**Searching crystals that contain tellurium for a target shear modulus**

Among 13 crystals that contain tellurium, one with a shear modulus of 29.71 GPa (tolerance 0.80 GPa) is sought. Each candidate is calculated in turn with PET-MAD-S 1.6 in UPET 0.3.1. Volume per atom for each candidate, from earlier calculations:

```
candidate    structure  volume per atom (Å³)
HgTe          wurtzite                  35.6
Zn6Te5Se          Cmmm                  22.8
RbCu4Te3        P4/mmm                  23.9
MgSnTeC            R3m                  24.7
Cd6TeSe3S2          Pm                  28.6
SnPb4Te5        I4/mmm                  34.6
ZnCd4Te5          Imm2                  33.8
MgHgTeSe          Pmm2                  31.2
Sc6VTe2          P-62m                  22.6
Zn8TeSe2S5          Pm                  21.4
Cd4TeS3             Cm                  27.6
ZnCd3TeSe2S         Pm                  27.7
Hg4Te3Se         I-42m                  34.1
```

In earlier results for crystals that contain tellurium, volumes per atom and shear moduli mostly move in opposite directions, a larger volume per atom going with a lower shear modulus. This guides the choice.

First: Cd6TeSe3S2, giving 15.00 GPa.

The result is too low. Zn8TeSe2S5, with the smaller volume per atom of 21.4 Å³, follows and gives 31.37 GPa.

A straight line through the last two results puts the target at a volume per atom of about 22.1 Å³. Nearest among those left is Sc6VTe2 (22.6 Å³), which gives 33.36 GPa.

The result for Sc6VTe2 moved away from the target, against the rule of thumb, so volume per atom is not all that counts. The search continues. To come down, the search turns to a larger volume per atom: MgSnTeC (volume per atom 24.7 Å³) yields 21.23 GPa.

A linear estimate places the target near a volume per atom of 23.2 Å³. Of the remaining candidates, Zn6Te5Se (22.8 Å³) is closest and yields 30.21 GPa.

This matches 29.71 GPa within the tolerance, so this crystal is the one looked for.